**Which biaxial strain in the (100) plane gives Pt2Se3S (Cm) the volume per atom we want?**

Using LDA in SIESTA 5.4.2, I look for the biaxial strain in the (100) plane at which the volume per atom of Pt2Se3S (Cm) equals 18.844 Å³, within 0.008 Å³. You can choose among -1.6, -0.8, 0, +0.8 and +1.6 %, since these are the settings at which runs can be done.

I begin with -0.8 %, which yields 18.814 Å³. The current result is too low. I use the fact that stretching a crystal usually gives it more volume to choose the side, and run +0.8 %. The result is 18.893 Å³. I fit a straight line to the last two runs and read off about -0.19 %. The run at 0 %, the nearest available setting, gives 18.846 Å³. This is within the tolerance of the target, so I stop here after three runs.